Setting the density of Na5LiSe6 (P-62m) by varying the pressure

The task is to find the pressure at which Na5LiSe6 (P-62m) has a density of 3.978 g/cm³, to within 0.030 g/cm³. Each run uses LDA in SIESTA. Runs can only be done at 0, 1.5, 3, 4.5 and 6 GPa. Nothing in between is available.

The first run, at 0 GPa, gives 3.527 g/cm³. We know that pressure raises the density. With the value so far too low, the next setting to try is 3 GPa. It gives 3.833 g/cm³. Joining the last two results by a straight line gives about 4.4 GPa for the target. At 4.5 GPa, the nearest setting, the result is 3.961 g/cm³. This meets the tolerance, which ends the search after three runs.

For reference, the runs are collected here in the order in which they were carried out.

```
pressure (GPa)  density (g/cm³)
0                         3.527
3                         3.833
4.5                       3.961
```